## Pressure required for a target density in HfPbSO2 (P4/mmm)

This section determines the pressure for which HfPbSO2 (P4/mmm) has a density of 8.80 g/cm³, with a tolerance of 0.04 g/cm³. The calculations were done with the unnamed plane-wave code at the r2SCAN level. Runs are limited to 0, 3, 6 and 12 GPa.

The search starts at 6 GPa, with a result of 8.96 g/cm³.
The current result is too high. Since pressure raises the density, the next run uses 3 GPa, on the side this indicates. It gives 8.77 g/cm³.
The deviation from the target is within the tolerance, which ends the search.